A value of the pressure is sought for which HgH4C3I2N (P-1) has a lattice parameter a of 4.168 Å, within 0.020 Å. The lattice parameter a is calculated with r2SCAN+D3(BJ) using the unnamed plane-wave code. The available settings are restricted to 0, 2, 4 and 8 GPa.

The first run, at 0 GPa, gives 4.429 Å. The current value being too high, the next setting is taken on the side indicated by the fact that pressure usually shortens the lattice parameters. At 2 GPa, 4.241 Å is found. The change was in the right direction but too small. A run further on, at 4 GPa, gives 4.126 Å. Although the target of 4.168 Å lies between the results for the adjacent settings 2 GPa and 4 GPa, both results are outside the tolerance, and the search is closed without a match. The closest value, 4.126 Å, is obtained at 4 GPa. Interpolating linearly between the two results gives about 3.3 GPa for the target.

The following table lists every run mentioned in the preceding text, in the sequence in which the runs were made.

```
pressure (GPa),a (Å)
0,4.429
2,4.241
4,4.126
```